# Crystals of space group P4/mmm that contain sulfur: screening by shear modulus

Using PBE in VASP, candidates from 15 crystals of space group P4/mmm that contain sulfur are calculated one after the other until one has a shear modulus within 2.00 GPa of 34.61 GPa.

The table below collects the formation energy of each candidate, known from previous calculations.

| candidate | formation energy (eV/atom) |
|---|---|
| CaZrSO2 | -2.6216 |
| CaSnSO2 | -1.5337 |
| SrLi4S2Br2 | -1.5498 |
| NaInS | -0.4843 |
| CaTiSO2 | -2.4652 |
| CaPbS2 | -1.3323 |
| CdHgS2 | -0.2169 |
| Sn2TeS | -0.2572 |
| Cd2TeS | -0.2997 |
| TiPbSO2 | -1.7323 |
| Ca2ZnCdS4 | -1.2479 |
| CaSn3Se2S2 | -0.8326 |
| Ge2SeS | -0.1914 |
| MgSnS2 | -0.7964 |
| MgHgS2 | -0.6344 |

Earlier results for crystals of space group P4/mmm that contain sulfur show that those with a higher formation energy mostly have a lower shear modulus. This guides the choice among the candidates.

The search starts with CaSn3Se2S2, whose shear modulus comes out at 28.99 GPa. With the value too low, Ca2ZnCdS4 comes next for its lower formation energy of -1.2479 eV/atom, and it gives 35.65 GPa. Found it. This crystal meets the tolerance after two runs.